**Biaxial strain in the (001) plane as a route to a target density in HfTiO4 (I-4m2)**

The question is at which biaxial strain in the (001) plane the density of HfTiO4 (I-4m2) reaches 6.041 g/cm³, within 0.007 g/cm³. Calculations with MACE-MPA-0 in MACE answer it. Calculations are available only at 0, +0.8, +1.6 and +2.4 %, so the answer must be chosen from these settings.

The first run, at 0 %, gives 6.175 g/cm³. It is known that stretching a crystal usually lowers its density. The present value is too high, so the search moves to +0.8 % and obtains 6.133 g/cm³.

A straight line through the last two runs reaches the target near +2.55 %. The nearest available setting, +2.4 %, gives 6.044 g/cm³. This meets the target of 6.041 g/cm³ within the tolerance, and no further runs are needed.